To find which of 8 crystals of two elements had a minimum direct gap of 4.3 eV (tolerance 0.4 eV), I calculated the minimum direct gap candidate by candidate using VASP with TASK. The crystal structures had been relaxed with HSE06+D3 before these calculations.

Each candidate's mean atomic mass was known in advance and is given here.

\begin{tabular}{lrr}
\hline
candidate & structure & mean atomic mass (u) \\
\hline
SnF4 & C2/c & 39 \\
SbSe2 & C2/m & 93 \\
CF4 & C2/c & 18 \\
CO & Pnma & 14 \\
SiF4 & C2/c & 21 \\
GeF4 & C2/c & 30 \\
PbF4 & C2/c & 57 \\
SnS2 & R-3m & 61 \\
\hline
\end{tabular}

For crystals of two elements, a higher mean atomic mass had mostly gone with a smaller minimum direct gap in earlier results. I chose candidates with that in mind.

I started with SbSe2, which gave 1.5 eV. Since the value was too low, I went for SnS2, with a lower mean atomic mass of 61 u. It came out at 2.6 eV. Too low, so I moved to a lower mean atomic mass and tried PbF4, whose mean atomic mass is 57 u. The result was 2.0 eV. The step to PbF4 led away from the target, against expectation, so the mean atomic mass did not tell the whole story. The search continued. Since the value was too low, I went for SnF4, with a lower mean atomic mass of 39 u. It came out at 4.6 eV. That matched the target of 4.3 eV within the tolerance, which made this crystal the answer.